Among 15 crystals of space group R3m, a crystal is sought whose minimum direct gap equals 1.31 eV, within 0.10 eV. Each candidate is calculated in turn with PBEsol in ABINIT. The table below gives the mean atomic mass of each candidate, which is available in advance.

```
candidate  mean atomic mass (u)
ScAl2GaN4                 28.08
BaTiO3                    46.64
NaNbO3                    32.78
CdPbSe2                  119.39
InAlSb2                   96.33
ZnCdSe2                   83.93
CsGeBr3                   89.05
CsGeI3                   117.25
CsGeCl3                   62.38
Si3Sn2C5                  38.17
HfSiC2                    57.65
Ga5As3P2                  63.53
B2SbP                     43.59
RbLiIBr                   74.80
ZrSiC2                    35.83
```

Guided by earlier results for crystals of space group R3m, in which a higher mean atomic mass mostly came with a smaller minimum direct gap, the search picks its candidates accordingly. Calculation begins with CsGeCl3, which gives 1.01 eV. This is too low, so a crystal with a lower mean atomic mass comes next: HfSiC2, whose mean atomic mass is 57.65 u. It gives 1.20 eV. Since the result falls short of the target, the next candidate is BaTiO3, with a lower mean atomic mass of 46.64 u. Its result is 2.67 eV. The search ended without a match. Based on the results gathered and the rule that guided the search, the wanted crystal was expected to have a mean atomic mass between 46.64 u and 57.65 u, yet none of the untried candidates fell within that range. The closest result was that of HfSiC2, at 1.20 eV.